**Finding the strain along [110] under uniaxial stress that gives AlP (zinc blende) the right maximum zone-centre phonon frequency without LO shift**

Calculations with GFN1-xTB in tblite are used to track down the strain along [110] under uniaxial stress at which the maximum zone-centre phonon frequency without LO shift of AlP (zinc blende) comes to 385.89 cm⁻¹, allowing a margin of 1.00 cm⁻¹. Because runs can only be performed at -4.5, -3, -1.5 and 0 %, the question comes down to choosing among these settings.

At 0 %, the opening run comes out at 369.34 cm⁻¹.

The search began at the edge of the range, where the result turned out too low. That narrowed the options to settings on one side only, and the following run, with -3 %, gives 385.85 cm⁻¹.

With 385.85 cm⁻¹ at -3 %, the target is met, and the search ends after two runs.